**Which pressure gives SrRuO3 (I4/mcm) the wanted mean nearest-neighbour distance**

At which pressure does the mean nearest-neighbour distance of SrRuO3 (I4/mcm) reach 2.091 Å, within 0.001 Å? r2SCAN calculations in VASP answer this. Only the settings 0, 1.5, 3 and 4.5 GPa can be computed.

At 0 GPa, the first run yields 2.102 Å. The current value is too high, and pressure usually brings the atoms closer together. This points to 1.5 GPa as the next setting. It gives 2.097 Å. A straight line through the two latest results meets the target near 3.3 GPa, so the next run uses 3 GPa and gives 2.091 Å. The value falls within the tolerance, and no further runs are needed.